For Rh2O3 (R-3c), we look for the biaxial strain in the (0001) plane that gives a band gap of 0.53 eV (within 0.02 eV). Calculations with PBEsol in SIESTA 5.4.2 will tell us. The available settings are 0, +1, +2 and +3 %. No values in between can be computed here.

First try: 0 %. This gives 0.58 eV. The first run sat at the edge of the available settings. Its result was too high, so every remaining candidate lies on one side. We try +1 % and get 0.46 eV. None of the settings gives a result within the tolerance. The target of 0.53 eV is bracketed by the neighbours 0 % and +1 %. Of these, 0 % comes closest, with 0.58 eV. If we join the two results by a straight line, the target sits at about +0.4 %.